# Locating a target shear modulus among crystals of space group R-3

Using MACE-MPA-0+D3(BJ) in MACE, candidates from 15 crystals of space group R-3 are calculated one after another to find a shear modulus of 41.46 GPa, within 3.00 GPa. From earlier calculations, the formation energies of the candidates are as follows.

```
candidate,formation energy (eV/atom)
NbCuO3,-1.910
Sc2AlGaO6,-3.125
Li2NbSbO6,-2.290
Ba6Na2BiAsO12,-2.365
La2SnPbO6,-2.600
Ca2ScBiO6,-2.679
Sc2GaInO6,-2.730
LaMg2TaO6,-3.117
MgAsSe3,-0.530
Al3InO6,-2.822
LaTaPb2O6,-2.530
AlInO3,-2.481
ScSiSe3,-1.108
Li2ReCl6,-1.366
YAl3O6,-3.333
```

Guiding the choice is a trend seen in earlier results for crystals of space group R-3, where a higher formation energy mostly goes with a lower shear modulus.

First in line is Sc2AlGaO6, whose shear modulus is 84.03 GPa. The value lies above the target, so the search turns to a higher formation energy and takes NbCuO3, at -1.910 eV/atom. This gives 16.99 GPa. The last two results, joined by a straight line, point to a formation energy near -2.353 eV/atom. Next is Ba6Na2BiAsO12, whose formation energy of -2.365 eV/atom is closest, and it gives 40.53 GPa. Its value matches the target of 41.46 GPa within the tolerance, so the search ends here.